**A screen of crystals of space group R3m that contain selenium for a given minimum direct gap**

Target: a minimum direct gap of 0.391 eV ± 0.050 eV, sought among 8 crystals of space group R3m that contain selenium. Each candidate is a separate PBEsol calculation in FLEUR MaX-R8.1. The crystal structures had been relaxed beforehand with r2SCAN, not with the method used for these calculations.

The mean atomic mass of each candidate is already known and is listed below.

```
candidate    mean atomic mass (u)
BiSbSe3                       114
Na3SbSeS3                      46
Ge4PbTe2Se3                    99
GeSnSeS                        76
MgSe                           52
Zn5TeSeS3                      63
VCu3SeS3                       52
Zn3Cd2Te4Se                   101
```

Earlier work on crystals of space group R3m that contain selenium suggests that their mean atomic masses and minimum direct gaps mostly move in opposite directions, a higher mean atomic mass going with a smaller minimum direct gap. That guided the selection here. The search begins with Ge4PbTe2Se3, whose minimum direct gap comes out at 0.574 eV. As the result exceeds the target, the next candidate has a higher mean atomic mass. Zn3Cd2Te4Se (101 u) yields 0.457 eV. Too high. Moving to a higher mean atomic mass, the search takes BiSbSe3, at 114 u, which returns 0.372 eV. This crystal meets the target within the tolerance, and the search finished after three runs.